This entry records the search for a crystal, among 14 crystals of space group R3m, with a mean nearest-neighbour distance of 2.51 Å, within 0.03 Å. The mean nearest-neighbour distance is calculated with PBEsol in VASP, one candidate at a time.

The values of the mean atomic mass, known beforehand for all candidates, are given in the table below.

\begin{tabular}{lr}
\hline
candidate & mean atomic mass (u) \\
\hline
ScSbO3 & 43 \\
LiScTeSe & 65 \\
Cd4PbTe4Se & 125 \\
Si3Ge4C3 & 41 \\
CsRb7O4 & 66 \\
Pt4Si3Ge & 117 \\
Al4SiPb & 57 \\
CaRu2PbO6 & 55 \\
AlIn6As3P4 & 76 \\
Sc4GaN5 & 32 \\
Al2In3P4N & 54 \\
Al3GaInP5 & 42 \\
MgZr2PbO6 & 51 \\
In2Cd3O6 & 60 \\
\hline
\end{tabular}

In earlier results for crystals of space group R3m, those with a higher mean atomic mass have, for the most part, a larger mean nearest-neighbour distance. The selection of candidates takes this into account. The search begins with Cd4PbTe4Se, for which the calculated mean nearest-neighbour distance is 2.79 Å. With the value too high, Pt4Si3Ge is chosen next for its lower mean atomic mass of 117 u. The calculation returns 2.49 Å. This crystal therefore meets the target of 2.51 Å within the tolerance and is the one sought.